The task is to find which of 12 crystals that contain phosphorus has an estimated Vickers hardness of 3.8 GPa, within 0.1 GPa. We shall calculate the estimated Vickers hardness with SevenNet-l3i5+D3(BJ) in SevenNet 0.13.0, taking one candidate after another. Earlier calculations provide the following values of the mean nearest-neighbour distance for the candidates.

\begin{tabular}{lrr}
\hline
candidate & structure & mean nearest-neighbour distance (Å) \\
\hline
Al4GaAs4P & I-4 & 2.407 \\
Al4SbAs2P & Amm2 & 2.441 \\
Al5SbAs2P2 & Imm2 & 2.430 \\
AlIn3Sb2P2 & R3m & 2.612 \\
Ga5SbAs2P2 & Imm2 & 2.428 \\
Al4GaAsP4 & I-4 & 2.364 \\
Ga2AsP & P-4m2 & 2.392 \\
Al3Ga5As4P4 & Cm & 2.377 \\
AlIn4As4P & Cm & 2.546 \\
In3As2P & C2 & 2.595 \\
Al4As3P & P3m1 & 2.410 \\
GaInP2 & P3m1 & 2.412 \\
\hline
\end{tabular}

A helpful pattern from earlier results on crystals that contain phosphorus is that a larger mean nearest-neighbour distance usually comes with a lower estimated Vickers hardness. We follow it when choosing.

1. The first candidate is Al4As3P. Its estimated Vickers hardness comes out as 4.8 GPa.
2. Too high. Following the rule of thumb, we move to a larger mean nearest-neighbour distance and try AlIn4As4P (2.546 Å), which gives 3.8 GPa.

This is within the tolerance, so this crystal is the one we were looking for.